At which strain along [100] under uniaxial stress does the band gap of Ba2ZrTiO6 (P4mm) reach 4.85 eV, within 0.01 eV? GLLB-SC calculations in GPAW 26.7.0 answer this. The calculations start from structures already relaxed with LDA. The set of possible settings consists of -2, -1, 0, +1 and +2 % and nothing in between.

We begin with 0 %. The result is 4.88 eV. Since the value is too high and the direction unknown, we add a run at +1 %. It returns 4.85 eV. We accept this result, since it falls within the tolerance around the target 4.85 eV. The search ends after two runs.